Crystals of three elements: a search by maximum zone-centre phonon frequency without LO shift

Which of 15 crystals of three elements has a maximum zone-centre phonon frequency without LO shift of 1513.55 cm⁻¹, within 20.00 cm⁻¹? I calculate the maximum zone-centre phonon frequency without LO shift with PET-MAD-S 1.6 in UPET, one candidate at a time.

From earlier calculations I already know the volume per atom of every candidate:

| candidate | volume per atom (Å³) |
|---|---|
| Ba6NaSc (P-6m2) | 52.0 |
| Mg2ZnTl (F-43m) | 21.4 |
| ScAgC2 (P4/nmm) | 12.9 |
| K4PCl (P-6m2) | 31.3 |
| MgPbSe2 (R3m) | 32.2 |
| Mg6Te5Se (Cm) | 32.4 |
| CdSn4Se5 (I4/m) | 26.6 |
| Pd2GeBi (Cm) | 19.5 |
| HfTi3Si8 (C222) | 14.5 |
| Al2CuAg (Imm2) | 15.0 |
| Zr2N2O (I4/mmm) | 17.8 |
| ZrTiSi2 (Pmm2) | 16.6 |
| Cs3HBr2 (P-6m2) | 43.5 |
| Ge4SnC (P3m1) | 21.0 |
| Al2CuRh (C2/m) | 13.6 |

For crystals of three elements, a larger volume per atom has mostly gone with a lower maximum zone-centre phonon frequency without LO shift in earlier results, and this guides my choice. For Cs3HBr2, the first candidate, I get a maximum zone-centre phonon frequency without LO shift of 524.33 cm⁻¹. Too low. The next candidate should have a smaller volume per atom, so I pick ScAgC2 (12.9 Å³), which gives 1503.95 cm⁻¹. It matches the target of 1513.55 cm⁻¹ within the tolerance, so this is the crystal I was looking for.